A density of 7.490 g/cm³, within 0.080 g/cm³, is wanted from one of 12 crystals of space group Cmmm. Calculations with PET-OMat-S+D3(BJ) in UPET test the candidates one after another.

The mean atomic mass of every candidate is known in advance. It is listed below.

| candidate | mean atomic mass (u) |
|---|---|
| YScInN3 | 48.5 |
| Ta2O5 | 63.1 |
| ZrSnO4 | 45.7 |
| Al3InN4 | 31.5 |
| SiGeO4 | 27.5 |
| Sc4AlInN6 | 33.8 |
| GeSnO4 | 42.6 |
| K3TaNb2O9 | 41.9 |
| TiSiO4 | 23.3 |
| Ba3ZrTi2O9 | 49.5 |
| Mg3ZnO4 | 25.3 |
| TiGeO4 | 30.7 |

For crystals of space group Cmmm, earlier results show that a higher mean atomic mass mostly goes with a higher density. This guides the choice. The first candidate is SiGeO4. Its density comes out as 5.232 g/cm³. Since the value is too low, the next candidate has a higher mean atomic mass. That is Ta2O5, with 63.1 u. Its result is 7.489 g/cm³. That matches the target of 7.490 g/cm³. The search ends here.